For Al2O3 (R-3c), the pressure is sought that gives a mean nearest-neighbour distance of 1.8602 Å, with a tolerance of 0.0008 Å. All runs use PBEsol in VASP 6.6.1. The protocol allows calculations at 0, 1.5, 3 and 6 GPa and at no intermediate or further settings.

First setting: 0 GPa. Result: 1.8617 Å.

The current result is too high. It is known that pressure usually brings the atoms closer together, so the search moves to 1.5 GPa, where the value is 1.8579 Å.

The target of 1.8602 Å falls between the results for 0 GPa and 1.5 GPa, which are neighbouring settings, and no available setting lies between them. Both results miss the tolerance. The better of the two is 0 GPa, with 1.8617 Å, and a straight-line estimate puts the target at about 0.6 GPa.